**AlGaIn2N4 (Pc): matching a target in-plane stress through the biaxial strain in the (001) plane**

In this example we wanted to know at which biaxial strain in the (001) plane the in-plane stress of AlGaIn2N4 (Pc) reached 2.627 GPa, within 0.600 GPa. We answered this with PBEsol calculations in Quantum ESPRESSO. We could only run calculations at -1.6, -0.8, +0.8 and +1.6 %, so we limited the search to these settings.

The first run, at -1.6 %, gave -5.989 GPa. At this point the value was too low. We knew that more stretching needs more tensile stress, so we chose -0.8 % as the next setting, on the side that this pointed to. It gave -2.930 GPa. A linear estimate from the last two runs put the target near +0.65 %. We used +0.8 %, the closest setting we could take, and obtained 2.797 GPa. Since this was close enough to the target of 2.627 GPa, no further runs were needed.